This search looks for the biaxial strain in the (001) plane that gives Hf4N3 (I4/mmm) a volume per atom of 12.825 Å³, within 0.020 Å³. All runs use PBEsol in the unnamed plane-wave code. Calculations can be done for -1, -0.5, 0, +0.5 and +1 % and for no other settings.

First setting 0 %. The value comes out as 13.014 Å³.

The result is too high. From physics, stretching a crystal usually gives it more volume. That points to −1 % as the next setting. −1 % gives 12.835 Å³. This lies within the tolerance. The search ends.